Among 10 crystals of space group Cc, one with a band gap of 4.78 eV to within 0.20 eV was sought. Candidates were calculated one at a time with HSE06 in VASP 6.6.1. Prior to computing the properties, each structure was relaxed with PBEsol. Already available for all candidates is the mean atomic mass, as listed here.

| candidate | mean atomic mass (u) |
|---|---|
| CdPdO3 | 53.37 |
| Si5GeN8 | 23.22 |
| Ag2GeS3 | 64.09 |
| ZrSnTe2S2 | 88.21 |
| Al2GaP3 | 36.10 |
| TiGeN2O | 32.90 |
| Cd4SiS6 | 60.92 |
| Ga3InAs4 | 77.96 |
| Si2GeN4 | 26.40 |
| Cu2SnS3 | 57.00 |

Among crystals of space group Cc, a higher mean atomic mass has mostly gone with a smaller band gap in earlier results, and the choice of candidates follows this trend. Calculation starts with ZrSnTe2S2, which gives 0.00 eV. Since the value falls short, a candidate with a lower mean atomic mass comes next. That is Al2GaP3 (36.10 u), which gives 2.31 eV. Below target. Next is Si5GeN8, chosen for its lower mean atomic mass (23.22 u), with the result 5.79 eV. The linear estimate based on the last two results is a mean atomic mass of about 26.96 u. Of the candidates not yet calculated, Si2GeN4 (26.40 u) lies nearest and yields 4.89 eV. Hence this crystal is the one being looked for, and no further candidates need to be examined.